The question considered is which share of Ru replaced by Cd brings the lattice parameter a of RuO2 (rutile) to 4.514 Å, with a tolerance of 0.005 Å. It is answered by r2SCAN calculations in the unnamed code. Results exist for the settings 0, 6.25, 12.5 and 25 % only. Intermediate settings were not computed.

At 12.5 %, the initial calculation yields 4.549 Å. Being too high, the result calls for a second run. With no direction known from one run, 25 % is chosen, giving 4.588 Å. A linear estimate from the last two results places the target near 1.3 %. The closest setting, 0 %, gives 4.480 Å. From the last two points, a linear estimate puts the target at roughly 7.9 %. The nearest setting is 6.25 %, where the result is 4.515 Å. As the result falls within the tolerance, the search is complete.